This section looks for a crystal among 9 sheets that contain arsenic whose ionisation energy is 9.1 eV, within 0.1 eV. Candidates are calculated one after another with r2SCAN+D3(BJ) in VASP. Listed below is the mean nearest-neighbour distance of the candidates, as found in earlier calculations.

```
candidate          form  mean nearest-neighbour distance (Å)
BAs        single layer                                1.943
As2Se3     single layer                                2.470
SbAsO4     single layer                                1.745
GeAsSe         2 layers                                2.391
As2Te3         2 layers                                2.702
AsPO4      single layer                                1.575
SbAsI6     single layer                                2.897
As2O3      single layer                                1.782
As2S3      single layer                                2.264
```

Within sheets that contain arsenic, earlier results point to a lower ionisation energy for those with a larger mean nearest-neighbour distance, in most cases. This serves as a guide in the search.

The first candidate is SbAsO4, and its ionisation energy comes out as 7.0 eV.

Since the value is below the target, a candidate with a smaller mean nearest-neighbour distance is chosen: AsPO4, at 1.575 Å. Its result is 9.1 eV.

This crystal is the one that was looked for, found after two runs.